The task is to find the biaxial strain in the (0001) plane at which WMoSe2S2 (P3m1) has a volume per atom of 18.092 Å³, to within 0.040 Å³. Each run uses GFN1-xTB in tblite 0.8.0. Runs can only be done at -0.75, 0, +0.75 and +1.5 %. Nothing in between is available.

The first run, at 0 %, gives 18.311 Å³.

So far the result is too high. It is known that stretching a crystal usually gives it more volume. This points to -0.75 % as the next setting, and it gives 18.080 Å³. This meets the tolerance, which ends the search after two runs.